**Searching over the biaxial strain in the (110) plane for a wanted volume per atom of NaLaSn2O6 (I-42m)**

The task is to find the biaxial strain in the (110) plane at which NaLaSn2O6 (I-42m) has a volume per atom of 13.27 Å³. A deviation of 0.03 Å³ is allowed. Each run uses MACE-MPA-0 in MACE. Only a fixed set of settings is available. These are -2, -1, 0, +1 and +2 %.

A first run at +1 % gives 13.45 Å³. So far the result is too high. Since stretching a crystal usually gives it more volume, we move to 0 %. The result is 13.27 Å³. The tolerance is met. The search took two runs in total.